# Searching films that contain hafnium for a target density of states near the Fermi level

Which of 13 films that contain hafnium has a density of states near the Fermi level of 1.33 states/eV per atom, within 0.04 states/eV per atom? The density of states near the Fermi level is calculated with PBE in the unnamed plane-wave code, one candidate at a time. Earlier calculations supply the mean nearest-neighbour distance for all candidates, which are listed here.

| candidate | crystal structure | film | mean nearest-neighbour distance (Å) |
|---|---|---|---|
| HfNbAlC(10-10) | P-3m1 | 5.5 Å | 2.32 |
| HfTiSi2(110) | P2_1/m | 12.0 Å | 2.51 |
| HfTi3CN3(11-20) | R3m | 7.7 Å | 2.05 |
| HfSi(100) | Pnma | 17.2 Å | 2.57 |
| HfTa2C3(001) | Immm | 9.6 Å | 2.21 |
| Hf3PdSi4(100) | – | 14 Å, Pd at the surface | 2.54 |
| HfWN2(11-20) | P-6m2 | 5.9 Å | 2.10 |
| Hf4CdPt(100) | C2/m | 11.5 Å | 2.83 |
| Hf2Cd(001) | I4/mmm | 6.9 Å | 3.10 |
| Hf5C2N3(100) | R-3m | 8.4 Å | 2.14 |
| HfNbO4(100) | Pmmn | 5.4 Å | 2.04 |
| ZrHf3CN3(11-20) | R3m | 8.1 Å | 2.19 |
| HfNi4As2(001) | P4_2/mnm | 9.4 Å | 2.40 |

Among films that contain hafnium, a larger mean nearest-neighbour distance mostly goes with a higher density of states near the Fermi level, according to earlier results. The choice of candidate follows this.

The first candidate is Hf3PdSi4(100), and its density of states near the Fermi level comes out as 0.41 states/eV per atom. The result is too low. Next is Hf2Cd(001), whose mean nearest-neighbour distance is larger at 3.10 Å, and it gives 2.05 states/eV per atom. A linear estimate puts the target near a mean nearest-neighbour distance of 2.85 Å, so Hf4CdPt(100), the nearest remaining at 2.83 Å, comes next. The result is 1.24 states/eV per atom. After three runs, the search ends without a match. The results and the search rule point to a mean nearest-neighbour distance between 2.83 Å and 3.10 Å, and none of the remaining untried candidates lies in that range. The closest was Hf4CdPt(100), with 1.24 states/eV per atom.